# Screening films that contain oxygen for a target minimum direct gap

The search is for a crystal among 14 films that contain oxygen whose minimum direct gap is 5.62 eV within 0.10 eV. Calculations with HSE06 in the unnamed plane-wave code are done for one candidate at a time.

Values of mean nearest-neighbour distance known from earlier calculations are listed below for each candidate:

| candidate | crystal structure | film | mean nearest-neighbour distance (Å) |
|---|---|---|---|
| SrNiO3(10-10) | P6_3mc | 18.5 Å | 1.9911 |
| GeO2(101) | P4_12_12 | 8.2 Å | 1.7497 |
| AlAgO2(10-10) | P6_3/mmc | 7.5 Å | 1.9284 |
| SrW2O6(010) | C2/m | 13.2 Å | 1.9252 |
| SiO2(110) | rutile | 8.9 Å | 1.7251 |
| MgTiO3(11-20) | R3c | 5.1 Å | 1.8441 |
| Pb3O4(100) | Pbam | 13.6 Å | 2.1991 |
| TeO2(100) | P4_12_12 | 12.1 Å | 1.8548 |
| CuScO2(11-20) | R-3m | 8.0 Å | 1.8822 |
| ZnMoO4(110) | P2/c | 7.2 Å | 1.7932 |
| Ag2SeO4(001) | Fddd | 6.3 Å | 1.8552 |
| BeO(101) | P4_2/mnm | 7.0 Å | 1.5416 |
| ZnGeO3(10-11) | R-3 | 16.5 Å | 1.8529 |
| CaSnO3(10-11) | R-3 | 9.1 Å | 2.0533 |

Previous results on films that contain oxygen were used as a guide. For these, a larger mean nearest-neighbour distance has mostly been accompanied by a smaller minimum direct gap.

1. For Pb3O4(100), taken as the first candidate, 2.61 eV is obtained.
2. The value is too low. A candidate with a smaller mean nearest-neighbour distance, MgTiO3(11-20) at 1.8441 Å, was calculated next and yields 5.05 eV.
3. From a straight line through the two most recent results, a mean nearest-neighbour distance of about 1.7612 Å is expected to meet the target. GeO2(101), with 1.7497 Å, is nearest among those left and yields 5.34 eV.
4. The linear estimate based on the last two points gives a mean nearest-neighbour distance of about 1.6586 Å. Among the candidates not yet calculated, SiO2(110) is closest at 1.7251 Å. It gives 5.63 eV.

The result lies within tolerance, so this is the crystal being searched for.